We look for the shear strain between [110] and [001] at which C (diamond) has a minimum direct gap of 6.869 eV, within 0.040 eV. The runs use G0W0@PBE in VASP. Before the calculations, the structures were relaxed with PBEsol. The search is limited to 0, +1.5, +3 and +4.5 %. Runs at other settings are not possible.

At 0 %, the first run gives 7.378 eV. After a first run at the end of the range that came out too high, only one direction is left. +1.5 % gives 7.122 eV. A straight line through the last two runs reaches the target near +3.0 %. The closest available setting is +3 %, which gives 6.849 eV. That matches 6.869 eV within the tolerance, and the search is done.